A target ionisation energy among films that contain lithium

The goal is to find, among 16 films that contain lithium, one with an ionisation energy of 5.951 eV to within 0.100 eV. We compute the ionisation energy candidate by candidate, using HSE06@PBE in GPAW 26.7.0. These calculations start from structures relaxed earlier with another method, namely r2SCAN. The table below lists the band gap of each candidate, known from earlier calculations.

```json
[
  {"candidate": "LiGaSe2(110)", "crystal structure": "I-42d", "film": "8.3 Å", "band gap (eV)": 3.4},
  {"candidate": "Li2O(111)", "crystal structure": "antifluorite", "film": "7.9 Å", "band gap (eV)": 4.3},
  {"candidate": "Li4HN(110)", "crystal structure": "I4_1/a", "film": "8.5 Å", "band gap (eV)": 2.9},
  {"candidate": "LiHC2O2(010)", "crystal structure": "P-1", "film": "4.7 Å", "band gap (eV)": 4.4},
  {"candidate": "LiBr(001)", "crystal structure": "rock salt", "film": "8.3 Å", "band gap (eV)": 5.9},
  {"candidate": "LiBC(11-20)", "crystal structure": "P6_3/mmc", "film": "6.9 Å", "band gap (eV)": 1.7},
  {"candidate": "Li2HCl(11-20)", "crystal structure": "R-3m", "film": "8.3 Å", "band gap (eV)": 4.6},
  {"candidate": "Li2SiO3(110)", "crystal structure": "Cmc2_1", "film": "9.3 Å", "band gap (eV)": 5.8},
  {"candidate": "LiNbO3(11-20)", "crystal structure": "R3c", "film": "5.1 Å", "band gap (eV)": 5.5},
  {"candidate": "CsLiS(11-20)", "crystal structure": "P6_3/mmc", "film": "8.5 Å", "band gap (eV)": 3.0},
  {"candidate": "Li2GePbS4(100)", "crystal structure": "I-42m", "film": "13.0 Å", "band gap (eV)": 2.8},
  {"candidate": "LiMgAs(110)", "crystal structure": "half-Heusler", "film": "4.4 Å", "band gap (eV)": 2.3},
  {"candidate": "NaLiSiH6(110)", "crystal structure": "F-43m", "film": "10.0 Å", "band gap (eV)": 2.9},
  {"candidate": "CaLi2SiO4(100)", "crystal structure": "I-42m", "film": "5.0 Å", "band gap (eV)": 5.2},
  {"candidate": "LiBO2(010)", "crystal structure": "P2_1/c", "film": "10.9 Å", "band gap (eV)": 6.9},
  {"candidate": "Li3AlGa2Se3S3(010)", "crystal structure": "Cm", "film": "16.5 Å", "band gap (eV)": 2.0}
]
```

So for films that contain lithium, earlier results say the band gap and the ionisation energy mostly rise together. A larger band gap tends to mean a higher ionisation energy, and we pick on that basis.

1. The first candidate is LiBC(11-20), and it gives 4.756 eV.
2. The result lies below the target. The next candidate therefore has a larger band gap, namely LiGaSe2(110) at 3.4 eV, and gives 6.678 eV.
3. Drawing a straight line through these two points, the target falls near a band gap of 2.8 eV. Closest among the remaining crystals is Li2GePbS4(100) (2.8 eV), which gives 6.801 eV.
4. Here the rule of thumb fails, since Li2GePbS4(100) ends up further from the target, so something besides the band gap plays a part. The next candidate, Li3AlGa2Se3S3(010), has a smaller band gap of 2.0 eV, since the last result was too high. It gives 6.018 eV.

So this is the crystal we were looking for.